Searching crystals of space group P6_3/mmc that contain silicon for a wanted density

Among 13 crystals of space group P6_3/mmc that contain silicon, we look for one that reaches a density of 8.3 g/cm³, within 0.4 g/cm³, calculating each candidate with PBEsol in the unnamed plane-wave code. The table below lists the mean atomic mass of each candidate, which is already known:

```json
[
  {"candidate": "Ta3SiC2", "mean atomic mass (u)": 99.2},
  {"candidate": "Ta4SiC3", "mean atomic mass (u)": 98.5},
  {"candidate": "MnAl2Si", "mean atomic mass (u)": 34.2},
  {"candidate": "NiSi", "mean atomic mass (u)": 43.4},
  {"candidate": "LiSiPb", "mean atomic mass (u)": 80.7},
  {"candidate": "Ti2SiN", "mean atomic mass (u)": 34.5},
  {"candidate": "Zr4SiC3", "mean atomic mass (u)": 53.6},
  {"candidate": "Ti3SiC2", "mean atomic mass (u)": 32.6},
  {"candidate": "MnNiSi", "mean atomic mass (u)": 47.2},
  {"candidate": "LaSiGe", "mean atomic mass (u)": 79.9},
  {"candidate": "LiLaSi", "mean atomic mass (u)": 58.0},
  {"candidate": "LaZnSi", "mean atomic mass (u)": 77.5},
  {"candidate": "Al3SiC2", "mean atomic mass (u)": 22.2}
]
```

To choose among the candidates, the search uses what earlier results show for crystals of space group P6_3/mmc that contain silicon, namely that a higher mean atomic mass mostly comes with a higher density.

A first calculation for Al3SiC2 yields 3.1 g/cm³. Since the value is too low, we choose LiLaSi, with a higher mean atomic mass of 58.0 u. The calculation gives 4.3 g/cm³. This is too low, so the next candidate has a higher mean atomic mass: Ta4SiC3, with 98.5 u. It gives 13.4 g/cm³. A linear estimate from the last two results points to a mean atomic mass near 75.8 u. The closest remaining candidate is LaZnSi (77.5 u), which yields 5.9 g/cm³. A straight line through the last two results puts the target at a mean atomic mass of about 84.2 u. Among the crystals left, LiSiPb comes nearest with 80.7 u, and it gives 6.5 g/cm³. The search ends here without a match. The results so far, together with the rule that guides the search, place the wanted crystal at a mean atomic mass between 80.7 u and 98.5 u, but none of the untried candidates falls in that range. The closest result is that of LiSiPb, at 6.5 g/cm³.